The target is a band gap of 1.13 eV, within 0.20 eV. The candidates are 8 crystals that contain zinc. One candidate at a time is calculated with HSE06 in the unnamed code. Before these calculations, all structures were relaxed with PBEsol. The following table lists each candidate with its mean atomic mass.

| candidate | structure | mean atomic mass (u) |
|---|---|---|
| ZnSiN2 | R3m | 30.4 |
| ZnTe | NiAs type | 96.5 |
| Li4MgZnSiGeO8 | Pm | 21.6 |
| ScZn2Te3Cl | P-6m2 | 84.9 |
| ZnCoTe2 | P-4m2 | 94.9 |
| Zn2SnO3 | Imm2 | 49.6 |
| MnZn2S3 | I-4m2 | 47.0 |
| Mg2ZnO3 | P-3m1 | 27.0 |

For crystals that contain zinc, the mean atomic mass and the band gap tend to move in opposite directions. A higher mean atomic mass usually means a smaller band gap. The search uses this pattern.

Candidate one is Li4MgZnSiGeO8. The calculated value is 5.72 eV. This is above the target. The next candidate should have a higher mean atomic mass. The choice is ZnCoTe2 (94.9 u), which gives 2.14 eV. The target is lower. Hence ZnTe is tried, whose mean atomic mass is higher at 96.5 u. Its value is 0.00 eV. The search ends without a match. The results so far and the rule that guided the search place the wanted mean atomic mass between 94.9 u and 96.5 u. No untried candidate has a mean atomic mass in that range. The closest result was that of ZnCoTe2, at 2.14 eV.